For Mg6TeSeS4 (P3), the band gap depends on the biaxial strain in the (0001) plane. The aim is a band gap of 3.937 eV, within 0.020 eV. We calculate it with mBJ in VASP 6.6.1. The crystal structures had been relaxed beforehand with PBEsol. Only the settings -3.6, -2.4, -1.2 and 0 % can be computed. Values between them are not available.

We begin at 0 %. The result is 4.072 eV. The value from the first run is too high. That run used the outermost setting, so nothing lies further in that direction. We therefore turn to -2.4 %, and obtain 3.983 eV. A linear estimate from the last two results points to about -3.6 %. We take the closest setting, -3.6 %, and obtain 3.906 eV. No available setting meets the target. The results for -3.6 % and -2.4 % enclose 3.937 eV, yet both fall outside the tolerance. Of these, -3.6 % comes nearest, with 3.906 eV. Linear interpolation places the target at about -3.1 %.